We searched for the pressure that gave BaTiO3 (R3m) a lattice parameter c of 7.046 Å, within 0.020 Å. The calculations used PBE in VASP 6.6.1. The available settings were 0, 3, 6 and 12 GPa. No others could be used.

First we tried 0 GPa. That gave 7.097 Å. The current value was too high. The next step followed from the fact that pressure usually shortens the lattice parameters. We chose 3 GPa. It gave 7.016 Å. We stopped here. The neighbours 0 GPa and 3 GPa gave results on either side of the target of 7.046 Å, but both fell outside the tolerance. The closer was 3 GPa, at 7.016 Å. Interpolating linearly between them gave roughly 1.9 GPa.